# Data on MnB2 (P6/mmm): biaxial strain in the (11-20) plane and the resulting mean nearest-neighbour distance

This section records a search for the biaxial strain in the (11-20) plane that brings the mean nearest-neighbour distance of MnB2 (P6/mmm) to 1.844 Å, with a tolerance of 0.003 Å. All runs use PBE in VASP. Calculations are available only at the following settings: -3.6, -2.4, -1.2 and 0 %.

The first run, at 0 %, gives 1.903 Å. The next run uses −2.4 % and gives 1.865 Å. This choice follows from the value so far being too high, since stretching a crystal usually moves its atoms apart. On a straight line through the two latest runs, the target falls at about −3.7 %. At −3.6 %, the nearest setting, the value is 1.845 Å. This value is acceptable, being within the tolerance, and the search concludes with three runs in all.